**A target maximum zone-centre phonon frequency without LO shift among crystals of space group C2/m**

Candidates: 9 crystals of space group C2/m. Target maximum zone-centre phonon frequency without LO shift: 396 cm⁻¹, within 10 cm⁻¹. Method: PET-MAD-S 1.6 in UPET, one candidate at a time.

Each candidate has a volume per atom from earlier calculations. These are listed below.

| candidate | volume per atom (Å³) |
|---|---|
| NaZnGa8 | 19.462 |
| Zr2TiSnS8 | 22.976 |
| Ti2WSi6 | 13.723 |
| NbWSi2Ge2 | 14.759 |
| Cd5PbTe6 | 29.235 |
| Cd8Te4Se3S | 25.149 |
| Sn2Pb2Te3Se | 32.507 |
| Ti5SnN6 | 10.081 |
| Hg8Te4Se3S | 25.799 |

Earlier results for crystals of space group C2/m show a trend. Those with a larger volume per atom mostly have a lower maximum zone-centre phonon frequency without LO shift. This guides the choice.

The first candidate is NaZnGa8. Its maximum zone-centre phonon frequency without LO shift comes out at 246 cm⁻¹.

The result falls short of the target. So the search moves to a smaller volume per atom, picking Ti2WSi6 (13.723 Å³). The result is 393 cm⁻¹.

This crystal meets the target of 396 cm⁻¹. The search stops.